At which thickness of a film with (001) faces does the ionisation energy of AgCl (rock salt) come to 5.51 eV, within 0.01 eV? This was determined from r2SCAN calculations performed in VASP 6.6.1. Prior to these calculations, all structures were relaxed with PBEsol. Runs are available at 5.4, 10.9, 16.3 and 21.8 Å and at no other settings.

We began at 10.9 Å, which yielded 5.60 eV. The value is too high, and one point alone does not indicate the direction of the trend. A second run at 16.3 Å gave 5.51 eV. The result is within the tolerance, and no further runs were needed. In total the search took two runs.